# Search over pressure for a target density of Si2GeO6 (C222)

Runs with PBE in VASP 6.6.1 were carried out on Si2GeO6 (C222) to find the pressure that gives a density of 2.86 g/cm³, within 0.02 g/cm³. For this question, results can be obtained at 0, 3, 6 and 12 GPa only.

A first run was made at 6 GPa, giving 2.93 g/cm³.

Because pressure raises the density, a value that is too high indicates on which side the next setting should lie. The run is therefore made with 0 GPa. It gives 2.78 g/cm³.

Drawing a straight line through the last two results gives about 3.2 GPa for the target. At 3 GPa, the nearest setting available, 2.86 g/cm³ was found.

The tolerance is met, so the search is ended here.